Among 11 crystals of space group C2, one with a minimum direct gap of 0.50 eV (tolerance 0.10 eV) is sought. Candidates are calculated one by one using r2SCAN in VASP.

Earlier calculations give the following values of formation energy for the candidates.

| candidate | formation energy (eV/atom) |
|---|---|
| ZnCu2GeSe2S2 | −0.5004 |
| Si5SnC6 | −0.1321 |
| Mg3Zn3Ga4N8 | −0.4410 |
| LaYTa2O8 | −3.5666 |
| Zn4Hg2Te4SeS | −0.4734 |
| Y3Ta2Al3O14 | −3.3946 |
| Mg3Zn3In4N8 | −0.1741 |
| Ga6Sb2AsP3 | −0.3517 |
| ZnCdCu4Sn2S8 | −0.5523 |
| Si11C | 0.0753 |
| Mg3Zn3Al4N8 | −0.9132 |

Earlier results for crystals of space group C2 show that those with a higher formation energy mostly have a smaller minimum direct gap. This guides the choice of candidates.

1. Starting with LaYTa2O8, the calculated minimum direct gap is 4.71 eV.
2. Above target. The next candidate, Si5SnC6, has a higher formation energy of −0.1321 eV/atom and returns 1.85 eV.
3. Too high. Moving to a higher formation energy, Si11C (0.0753 eV/atom) is calculated and yields 0.58 eV.

The value agrees with 0.50 eV within tolerance, which identifies this crystal as the one being searched for.